Tuning the volume per atom of GeSb2Te4 (R-3m) by biaxial strain in the (0001) plane

We want the biaxial strain in the (0001) plane at which GeSb2Te4 (R-3m) has a volume per atom of 30.25 Å³, with a tolerance of 0.03 Å³. Each run is a PET-OMat-S calculation in UPET. Only the following settings can be used in a run: 0, +1.5, +3 and +4.5 %.

We start at 0 %. The result is 29.99 Å³.

At this point the result is too low. It is known that stretching a crystal usually gives it more volume. Applying this, the next setting is +3 %, and the run gives 30.49 Å³.

The linear estimate from the last two runs is about +1.6 %. At +1.5 %, the nearest available setting, the result is 30.24 Å³.

The target is reached at +1.5 %, where the result is 30.24 Å³. This required three runs.